### On the strain along [010] under uniaxial stress needed for a given density in ZrHfTi2O8 (Pm)

Calculations with MACE-MPA-0 in MACE are used to find at which strain along [010] under uniaxial stress the density of ZrHfTi2O8 (Pm) comes to 6.02 g/cm³, within 0.01 g/cm³. Runs could be performed at -1.5, 0, +1.5 and +3 % and at no other settings.

To begin with, a run at 0 % gives 6.08 g/cm³. Here the value was too high, and stretching a crystal usually lowers its density. The next setting chosen on that basis was +3 %, giving 5.95 g/cm³.

By a linear estimate from the last two runs, the target lies at about +1.4 %. At +1.5 %, the nearest setting available, the value is 6.02 g/cm³. That result is within the tolerance, and no further runs were needed.